### Setting the density of FePt3 (P4/mmm) by adjusting the strain along [100] under uniaxial stress

The aim is to find the strain along [100] under uniaxial stress giving FePt3 (P4/mmm) a density of 17.82 g/cm³, accurate to 0.01 g/cm³. Each run is a PET-OMat-S calculation in UPET 0.3.1. We can run calculations at -0.8, 0, +0.8 and +1.6 % and at no other settings.

At 0 %, the first value obtained is 17.85 g/cm³. So far the result is too high, and we know that stretching a crystal usually lowers its density. That points to +0.8 % as the next setting. It gives 17.82 g/cm³. That is within the tolerance, and the search is complete.